At which thickness of a film with (110) faces does the ionisation energy of Rb2Se (antifluorite) reach 3.236 eV, within 0.010 eV? Calculations with r2SCAN in VASP 6.6.1 answer this. Only the settings 5.7, 11.5, 17.2 and 23 Å are available for runs.

The first run, at 23 Å, gives 3.481 eV.

The search started from an extreme setting. That run gave a value that was too high. All remaining settings therefore lie on one side. The next choice was 11.5 Å, which gave 3.437 eV.

The step helped but was too small. Going on to 5.7 Å gives 3.240 eV.

The value falls within the tolerance. The search took three runs in all.